The question is which biaxial strain in the (001) plane brings the volume per atom of CdCu2SiSe4 (I-4) to 22.45 Å³, within 0.03 Å³. It is answered with PBEsol in GPAW 26.7.0. The data set covers -1.2, 0, +1.2 and +2.4 % and no other settings.

Run 1 is at 0 %. The result is 22.10 Å³. The value so far is too low. Since stretching a crystal usually gives it more volume, the next run uses +1.2 %. It gives 22.27 Å³.

By a straight line through the last two points, the target lies at about +2.5 %. Nearest setting: +2.4 %. Result: 22.43 Å³. This matches the target of 22.45 Å³ within the tolerance. The search stops after three runs.